At what biaxial strain in the (0001) plane does Sn2TeS3 (P3m1) have an in-plane stress of −1.42 GPa, within 0.30 GPa? Calculations with PBE+D3(BJ) in VASP 6.6.1 answer this. The data cover the settings -2.4, -1.2, +1.2 and +2.4 % and no others.

At +1.2 %, the starting point, the result is 1.34 GPa. Given that more stretching needs more tensile stress, and that the present result is too high, the search continues with −2.4 %. The value there is −2.81 GPa. The last two runs, joined by a straight line, point to roughly −1.2 %. −1.2 % is the closest setting available and yields −1.41 GPa. The search is complete after three runs, since the result lies within the tolerance.